Among 8 films with (001) faces, which one has a maximum atomic spin moment of 0.881 μB to within 0.080 μB? We calculate the maximum atomic spin moment with WC in Quantum ESPRESSO, taking one candidate at a time. The geometries entering these calculations come from an earlier relaxation with PBEsol. We begin from the density of states near the Fermi level of the candidates, taken from earlier calculations and given in the table that follows.

| candidate | crystal structure | film | DOS within 0.2 eV of the Fermi level (states/eV per atom) |
|---|---|---|---|
| MnP(001) | Pnma | 11.6 Å | 0.6 |
| TiNbCo(001) | – | 10 Å, Nb at the surface | 1.9 |
| Cr5Se4O6(001) | – | 7 Å, Se at the surface | 0.5 |
| Ti2Co(001) | – | 10 Å, Ti at the surface | 1.4 |
| CrO2(001) | – | 7 Å, O at the surface | 0.2 |
| TiVCo(001) | – | 10 Å, V at the surface | 1.8 |
| Cr5S4O6(001) | – | 7 Å, S at the surface | 0.3 |
| ZrTiCo(001) | – | 10 Å, Zr at the surface | 1.1 |

For films with (001) faces, earlier results indicate that the maximum atomic spin moment is mostly smaller where the density of states near the Fermi level is higher. The choice of candidates follows this trend.

Our first calculation is for TiVCo(001), and the result is 0.000 μB. Too low. Following the rule of thumb, we move to a lower density of states near the Fermi level and calculate ZrTiCo(001) (1.1 states/eV per atom), which gives 0.873 μB. Since the result falls within the tolerance, the search ends with this crystal.